Which of 12 crystals of three elements has a transverse speed of sound of 5.7 km/s, within 0.1 km/s? The transverse speed of sound is calculated with SevenNet-l3i5 in SevenNet 0.13.0, one candidate at a time.

The following table gives the known mean atomic mass of every candidate.

| candidate | structure | mean atomic mass (u) |
|---|---|---|
| Cu3Pd3Sn2 | Pmm2 | 93 |
| TaVCo6 | P-6m2 | 73 |
| Gd2PSe | R-3m | 106 |
| Hg4TeSe3 | P3m1 | 146 |
| ZrCrN2 | P-6 | 43 |
| TiAlN2 | P-4m2 | 26 |
| TiV3N4 | Pm-3m | 32 |
| Zr3Ge3N8 | C2 | 43 |
| Co6Si5Ge | Pmm2 | 47 |
| VMoN2 | P3m1 | 44 |
| Sn3PbTe4 | Pm-3m | 134 |
| TiAl4C4 | P-3m1 | 23 |

For crystals of three elements, earlier results indicate that the transverse speed of sound is mostly lower where the mean atomic mass is higher. The choice of candidates follows this trend.

The first candidate is Zr3Ge3N8, with a transverse speed of sound of 3.2 km/s. That is too low, so a crystal with a lower mean atomic mass comes next: TiAlN2, with a mean atomic mass of 26 u. It gives 4.3 km/s. The result falls short of the target. Moving to a lower mean atomic mass, we take TiAl4C4 (23 u), which gives 5.7 km/s. With this result the crystal in question is found, after three runs.